# Screening crystals that contain germanium for a target formation energy

Calculations with MACE-MPA-0 in MACE 0.3.16, done for one candidate at a time, are used to find which of 12 crystals that contain germanium has a formation energy of -0.99 eV/atom, within 0.06 eV/atom. From earlier calculations, the mean nearest-neighbour distance of every candidate is already known, as listed below.

| candidate | structure | mean nearest-neighbour distance (Å) |
|---|---|---|
| Pd4SiGe | Pmmn | 2.48 |
| Pd2PtIrSi2Ge2 | Pm | 2.46 |
| Ge2Sn4Se3S3 | P2/m | 2.88 |
| GeBiSbTe4 | I-4m2 | 3.03 |
| TaSiGe | P4mm | 2.71 |
| Ge4SnTe5 | I4/mmm | 2.99 |
| ZrNb2GeO8 | I-42m | 1.95 |
| TaInGe2O6 | P4/mmm | 2.14 |
| NiPd2RuGe2 | P-6m2 | 2.52 |
| TaWSi2Ge2 | Amm2 | 2.67 |
| Co2Pt2GePb | P-6m2 | 2.51 |
| Zr2Pt2Si3Ge | Pmm2 | 2.58 |

In earlier results for crystals that contain germanium, those with a larger mean nearest-neighbour distance were mostly the ones with a higher formation energy. This is used to pick the next candidate. The first candidate is Co2Pt2GePb, with a formation energy of 0.17 eV/atom. This is too high, so a crystal with a smaller mean nearest-neighbour distance comes next: ZrNb2GeO8, whose mean nearest-neighbour distance is 1.95 Å. It gives -2.61 eV/atom. According to a straight line through the last two results, the target corresponds to a mean nearest-neighbour distance near 2.28 Å. TaInGe2O6, whose mean nearest-neighbour distance of 2.14 Å is closest among those left, yields -1.62 eV/atom. With the value below the target, Pd2PtIrSi2Ge2 is tried next for its larger mean nearest-neighbour distance of 2.46 Å. The result is -0.52 eV/atom. No untried candidate has a mean nearest-neighbour distance between 2.14 Å and 2.46 Å, which is where the results and the search rule place the wanted crystal. The search therefore stops here. Of the crystals computed, Pd2PtIrSi2Ge2 came closest, with -0.52 eV/atom.